## Searching crystals that contain sodium for a given mean nearest-neighbour distance

Using PBE in the unnamed code, we calculate the mean nearest-neighbour distance of 10 crystals that contain sodium one after the other until one reaches 2.68 Å within 0.04 Å. The following table lists the mean atomic mass of each candidate, which is known beforehand.

```
candidate,mean atomic mass (u)
Na2CuAgI4 (P-42m),90.6
NaZrS2 (R3m),44.6
Na2Pb7 (P-3m1),166.3
NaScZr2O6 (Amm2),34.6
NaLiAl2O4 (C222_1),18.5
NaNbH3O (P-1),22.5
NaNiO2 (C2/m),28.4
Na4MgTe2Br2 (I4/mmm),59.0
NaLi3Nb2Sb2O12 (R3),33.3
Na2CaIN (P4/mmm),45.4
```

Within crystals that contain sodium, a crystal with a higher mean atomic mass mostly also has a larger mean nearest-neighbour distance, according to earlier results. The choice of the next candidate rests on this.

A first calculation, for NaNbH3O, returns 1.96 Å. Since the result falls short of the target, the next candidate has a higher mean atomic mass. We take Na2CuAgI4 (90.6 u) and find 2.79 Å. This result is too high, so we turn to a crystal with a lower mean atomic mass: Na4MgTe2Br2, whose mean atomic mass is 59.0 u. It gives 2.87 Å. The result for Na4MgTe2Br2 moves away from the target, against the rule of thumb, so the mean atomic mass is not all that counts. We continue the search. Since the result exceeds the target, the next candidate has a lower mean atomic mass. We take NaZrS2 (44.6 u) and find 2.68 Å. This is the crystal the search looks for, and the search ends after four runs.